To find the pressure at which MgF2 (rutile) has a volume per atom of 11.00 Å³ (within 0.04 Å³), I ran PET-OMat-S calculations in UPET. The set of possible settings is fixed: 0, 2, 4 and 6 GPa.

The first run, at 0 GPa, gives 11.36 Å³.

So far the value is too high. The next setting follows from the fact that pressure lowers the volume per atom, which points to 2 GPa. Its result is 11.13 Å³.

A straight line through the last two runs reaches the target at about 3.1 GPa. The nearest available setting is 4 GPa, which gives 10.92 Å³.

There is no setting between 2 GPa and 4 GPa, and the target of 11.00 Å³ sits between their results without either being within the tolerance. The closest is 4 GPa, giving 10.92 Å³. A linear estimate for the target is about 3.2 GPa.